## Selection by band gap among crystals of space group P-43m that contain selenium

This section searches 9 crystals of space group P-43m that contain selenium for one whose band gap is 2.666 eV, within 0.070 eV. Each candidate is calculated separately with G0W0@PBE in VASP. The crystal structures were relaxed beforehand with PBEsol, a different method from the one used for these values. The table below lists each candidate together with its mean atomic mass, which is already known.

```
candidate  mean atomic mass (u)
Na3CaYSe4                  57.1
VCu3Se4                    69.7
Be4TeSe3                   50.1
Be4Te3Se                   62.2
Mg3HgSe4                   73.7
Mg3PbSe4                   74.5
NbCu3Se4                   74.9
Be4Se3S                    38.1
Be4SeS3                    26.4
```

The choice was guided by a trend found in earlier results for crystals of space group P-43m that contain selenium: where the mean atomic mass is higher, the band gap is mostly smaller. The first candidate is Be4Se3S, with a calculated band gap of 3.710 eV. The result lies above the target, so Be4Te3Se, whose mean atomic mass is higher at 62.2 u, is calculated next. It yields 2.711 eV. This crystal is therefore the one sought.